The target is an effective hole mass of 0.452 mₑ, with a tolerance of 0.009 mₑ. The candidates are 10 crystals that contain beryllium. The effective hole mass comes from PBE calculations in GPAW, one crystal at a time.

Earlier calculations give the minimum direct gap of each candidate. They are listed below.

\begin{tabular}{lrr}
\hline
candidate & structure & minimum direct gap (eV) \\
\hline
Be4TeSe3 & P-43m & 2.1 \\
ZnBeS2 & P-4m2 & 3.2 \\
Be2CdHgTe4 & P3m1 & 0.8 \\
BeCd2Te2Se & P3m1 & 0.6 \\
Zn3Be3Se2S4 & Cm & 2.8 \\
Be2HgTe2Se & I-4m2 & 0.7 \\
Mg2BeSeS2 & P3m1 & 2.5 \\
ZnBe3Hg2Te6 & P3m1 & 0.6 \\
MgZnBeTe3 & P3m1 & 1.7 \\
BeTe & zinc blende & 3.6 \\
\hline
\end{tabular}

Earlier data on crystals that contain beryllium link the minimum direct gap to the effective hole mass. A larger minimum direct gap there mostly means a larger effective hole mass. This directs the search.

The search starts with Be4TeSe3. The result is 0.334 mₑ.

This is too low. A crystal with a larger minimum direct gap is next: ZnBeS2, with 3.2 eV. It gives 0.447 mₑ.

The search ends with this crystal, after two runs. Its result is within the tolerance.